# Target Debye temperature search across crystals of the Cu3Au type that contain copper

We go through 9 crystals of the Cu3Au type that contain copper one at a time, computing the Debye temperature with PBEsol in VASP 6.6.1, until one lands within 6.0 K of 385.5 K. The table below gives the mean atomic mass, known in advance, for each candidate.

| candidate | mean atomic mass (u) |
|---|---|
| CoCu3 | 62 |
| CuPt3 | 162 |
| Cu3Rh | 73 |
| Ni3Cu | 60 |
| CuRu3 | 92 |
| AlCu3 | 54 |
| LiCu3 | 49 |
| Cu3Au | 97 |
| Cu3Sn | 77 |

Within crystals of the Cu3Au type that contain copper, earlier results show that a higher mean atomic mass mostly means a lower Debye temperature. The search relies on this rule for these crystals only.

CoCu3 goes first, with a Debye temperature of 372.0 K.

That is too low, so we move to a crystal with a lower mean atomic mass: AlCu3, at 54 u. It gives 389.4 K.

The result meets the target of 385.5 K, so this crystal is the answer.